This search finds the strain along [0001] under uniaxial stress that gives Si5SnC6 (P3m1) a minimum direct gap of 2.98 eV, within 0.04 eV. Each run is an HSE06@PBE calculation in GPAW 26.7.0. All calculations use structures previously relaxed with PBEsol. Calculations are available only at 0, +1.5, +3 and +4.5 %.

Run one, at +4.5 %: 2.57 eV.

An extreme setting was tried first and returned a value below the target. The search continues on the one side left, with +3 %, which gives 2.97 eV. The result lies close enough to 2.98 eV, within the tolerance, and the search is complete.